Which of 11 bismuth-doped crystals reaches a substitution energy of 3.65 eV within 0.30 eV? I address this with r2SCAN+SOC calculations in the unnamed code, one candidate after another. From earlier calculations, I have the following values of distance to the site's neighbours for the candidates.

```
candidate   crystal structure                      defect  mean distance to neighbours (Å)
Cu2ZnSnS4                 I-4  Bi-doped, cell of 40 atoms                             2.85
TaC                 rock salt  Bi-doped, cell of 54 atoms                             2.33
AlRu                CsCl type  Bi-doped, cell of 32 atoms                             2.65
CoSi2                fluorite  Bi-doped, cell of 24 atoms                             2.45
SiC                       R3m  Bi-doped, cell of 40 atoms                             2.16
Al                        fcc  Bi-doped, cell of 36 atoms                             2.99
Cu2HgSnTe4              I-42m  Bi-doped, cell of 32 atoms                             3.07
HfC                 rock salt  Bi-doped, cell of 32 atoms                             2.43
Mo3Sn                   Pm-3n  Bi-doped, cell of 32 atoms                             2.88
Ti2Sn                P6_3/mmc  Bi-doped, cell of 36 atoms                             2.96
W2B                    I4/mcm  Bi-doped, cell of 24 atoms                             2.86
```

Since earlier results for bismuth-doped crystals mostly pair a larger distance to the site's neighbours with a lower substitution energy, I use the distance to the site's neighbours to pick which candidate to try. I start with Bi-doped Ti2Sn, whose substitution energy comes out as 1.05 eV. The result falls short of the target. I therefore choose Bi-doped AlRu, whose distance to the site's neighbours is smaller at 2.65 Å, and obtain 3.16 eV. The value lies below the target, so I select Bi-doped HfC, with a smaller distance to the site's neighbours of 2.43 Å. I find 8.79 eV. Too high. A crystal with a larger distance to the site's neighbours comes next, namely Bi-doped CoSi2 at 2.45 Å, which gives 3.52 eV. This crystal is the one sought, as its value is close enough to 3.65 eV to meet the tolerance.